Search for the biaxial strain in the (0001) plane at which InN (wurtzite) reaches a target density

The target is a density of 6.56 g/cm³ for InN (wurtzite), with an accepted deviation of 0.01 g/cm³. The required biaxial strain in the (0001) plane is found from a series of PBE calculations in VASP. Runs are possible at the following settings only: 0, +0.5, +1 and +1.5 %.

The initial setting is 0 %, for which the calculation gives 6.65 g/cm³.

The value obtained so far is too high. Since stretching a crystal usually lowers its density, the next run is made with +0.5 %, which gives 6.61 g/cm³.

The last two runs are joined by a straight line, which meets the target at roughly +1.13 %. A run at +1 %, the nearest available setting, yields 6.56 g/cm³.

The search therefore ends, the target of 6.56 g/cm³ having been reached within the tolerance after three runs.